## Finding the pressure at which ZnNiCu2 (P4/mmm) reaches a chosen mean nearest-neighbour distance

The aim here is to find the pressure at which the mean nearest-neighbour distance of ZnNiCu2 (P4/mmm) reaches 2.4854 Å, within 0.0010 Å. This is done with calculations using PET-OMAD-S in UPET. Only a fixed set of settings is available for the runs, namely 0, 1.5, 3, 4.5 and 6 GPa.

At 0 GPa, the first calculation gives 2.4998 Å. Because pressure usually brings the atoms closer together, and the value at this point is too high, it makes sense to move to 1.5 GPa. This run gave 2.4920 Å. A straight line through the last two runs reaches the target at about 2.8 GPa. The nearest setting available is 3 GPa, which gives 2.4848 Å. This is within the tolerance of the target, so the search ends here.

For reference, the runs described so far are summarised below in the order in which they were done.

| pressure (GPa) | mean nearest-neighbour distance (Å) |
|---|---|
| 0 | 2.4998 |
| 1.5 | 2.4920 |
| 3 | 2.4848 |